A longitudinal speed of sound of 6.15 km/s, to within 0.09 km/s, is wanted from among 11 crystals of space group Imm2 that contain phosphorus. The longitudinal speed of sound is worked out in UPET 0.3.1 with PET-OMat-S, one crystal at a time. Each candidate's mean atomic mass is known beforehand. The values are as follows.

```json
[
  {"candidate": "Al3AsPN", "mean atomic mass (u)": 33.47},
  {"candidate": "Al7As2P3N2", "mean atomic mass (u)": 32.83},
  {"candidate": "Ga3As2P", "mean atomic mass (u)": 65.00},
  {"candidate": "AlGaInP3", "mean atomic mass (u)": 50.74},
  {"candidate": "In3As2P", "mean atomic mass (u)": 87.55},
  {"candidate": "Ga2InP3", "mean atomic mass (u)": 57.86},
  {"candidate": "Al5As4P", "mean atomic mass (u)": 46.56},
  {"candidate": "Al5AsP3N", "mean atomic mass (u)": 31.68},
  {"candidate": "Ta2AsP", "mean atomic mass (u)": 116.95},
  {"candidate": "Al5As2P3", "mean atomic mass (u)": 37.77},
  {"candidate": "Al3As2P", "mean atomic mass (u)": 43.63}
]
```

Earlier results suggest a rule for crystals of space group Imm2 that contain phosphorus. Those with a higher mean atomic mass mostly show a lower longitudinal speed of sound, and the next candidate is picked accordingly. The search starts with Ga3As2P, whose longitudinal speed of sound comes out at 5.00 km/s. Below the target, so the search moves to a lower mean atomic mass. Al3AsPN, with 33.47 u, gives 7.24 km/s. A straight line through the two latest results meets the target at a mean atomic mass of about 48.81 u. AlGaInP3 (50.74 u) is the nearest still untried, and it gives 5.81 km/s. A straight line through the last two results puts the target at a mean atomic mass of about 46.63 u. Of those left, Al5As4P comes nearest (46.56 u) and gives 6.09 km/s. The crystal matches the target of 6.15 km/s, so no further crystals need checking.